## Finding the pressure that gives Si13Ge (Cm) a chosen lattice parameter c

For Si13Ge (Cm), I searched for the pressure that gives a lattice parameter c of 9.404 Å within 0.002 Å, using calculations with PBEsol in VASP. The settings available to me were 0, 0.5, 1 and 1.5 GPa, and no others.

The first calculation was at 0 GPa, and the result was 9.436 Å.

The value so far was too high. Since pressure usually shortens the lattice parameters, I moved to 1 GPa, which gave 9.403 Å.

The result is within the tolerance, which ended the search after two runs.